The candidates are 17 crystals that contain zirconium. The goal is a mean nearest-neighbour distance of 2.79 Å, within 0.03 Å. We calculate the mean nearest-neighbour distance of one candidate after another, with PBEsol in VASP.

The table below gives the known mean atomic mass of each candidate.

| candidate | structure | mean atomic mass (u) |
|---|---|---|
| ZrAl | CsCl type | 59 |
| ZrNb3N4 | Pm-3m | 53 |
| ZrNb2SnO8 | Pmm2 | 44 |
| ZrHfO4 | Pnc2 | 56 |
| ZrTa3C2 | C2/m | 110 |
| Zr2NO | R-3m | 53 |
| Zr2Hf3N5 | R-3m | 79 |
| BaSrZr2O6 | R3m | 50 |
| MgZrBi2 | R-3m | 133 |
| Zr4HfV2N7 | Cm | 53 |
| ZrCo2Si6 | Immm | 42 |
| ZrGe2 | Cmcm | 79 |
| KLaZrRuO6 | F-43m | 47 |
| ZrHfWMo3 | R3m | 124 |
| ZrTi2 | P6/mmm | 62 |
| EuZrSO2 | P4/mmm | 61 |
| Zr2Cr2ReW | C2/m | 109 |

For crystals that contain zirconium, those with a higher mean atomic mass mostly have a larger mean nearest-neighbour distance. This guides the choice.

The calculation for ZrGe2 comes first. It gives a mean nearest-neighbour distance of 2.67 Å. Below the target. The next candidate, Zr2Cr2ReW, has a higher mean atomic mass of 109 u. It gives 2.71 Å. The result is below the target. We pick a crystal with a higher mean atomic mass. This is ZrTa3C2, at 110 u. It gives 2.19 Å. ZrTa3C2 went the wrong way, against the rule of thumb. The mean atomic mass alone does not decide the result. We continue. Being below the target, this calls for a higher mean atomic mass. MgZrBi2, at 133 u, gives 2.99 Å. A linear estimate from the last two results gives a mean atomic mass of about 127 u. The closest remaining candidate is ZrHfWMo3 (124 u). Its result is 2.81 Å. So this is the crystal we wanted. It meets 2.79 Å.